This section describes a search for the pressure that brings the density of Si3GeSn2 (I-4m2) to 4.28 g/cm³, within a tolerance of 0.01 g/cm³. All runs used PBE in GPAW. The setting can take only the values 0, 1, 2 and 3 GPa, and no other values were available for the calculations.

Starting at 0 GPa, we obtain 4.22 g/cm³. At this point the value is too low. It is known that pressure raises the density. Following this, we chose 1 GPa, which gives 4.28 g/cm³. The result falls within the tolerance, which completes the search after two runs.